Finding the biaxial strain in the (001) plane at which Co2Ni3Si10 (Immm) has a given in-plane stress

We want the in-plane stress of Co2Ni3Si10 (Immm) to be −5.938 GPa, within 0.800 GPa. The question is which biaxial strain in the (001) plane gives this. Calculations with PBEsol in VASP 6.6.1 answer it. The allowed settings are -2, -1, +1 and +2 %. We cannot run a calculation at any other setting.

Start with −1 %. The calculation returns −3.621 GPa.

The value so far is too high. We know that more stretching needs more tensile stress. So the next setting is −2 %, on the side this points to. It gives −7.565 GPa.

The search ends without a match. The results for −2 % and −1 % lie on either side of −5.938 GPa. Both miss the tolerance. We report −2 %, which comes closest with −7.565 GPa. Drawing a straight line between the two results gives about −1.6 % for the target.